Using GFN1-xTB in tblite, we searched for the strain along the line at right angles to a shortest lattice vector under uniaxial stress at which MoSe2 (single layer) has a band gap of 1.169 eV, within 0.010 eV. Only -1.2, 0, +1.2 and +2.4 % are available as settings for the runs.

The run at 0 % gives 1.303 eV.

This is too high. To find the direction, we made a second run at +1.2 %, which gives 1.235 eV.

A straight line through the last two runs reaches the target at about +2.4 %. The nearest available setting is +2.4 %, which gives 1.164 eV.

This lies within the tolerance, which ends the search after three runs.

Each run from the steps above is given in the table below, in the order performed.

```
strain (%)  band gap (eV)
0                   1.303
1.2                 1.235
2.4                 1.164
```